The band gap of KLi3GeO4 (P-1) is to reach 6.213 eV within 0.006 eV. The biaxial strain in the (001) plane needed is found by calculations with PBE0@PBE in GPAW 26.7.0. Crystal structures relaxed with PBEsol before these calculations. Only the settings -1.5, -1, -0.5 and 0 % are available for runs.

First run at 0 % gives 6.198 eV.

With the value from the extreme setting too low, the search moves inward to -0.5 %, which gives 6.230 eV.

The available settings cannot reach 6.213 eV within tolerance. It falls between the results for the neighbours -0.5 % and 0 %, of which 0 % is nearer at 6.198 eV. Linear interpolation suggests a setting of about -0.23 %.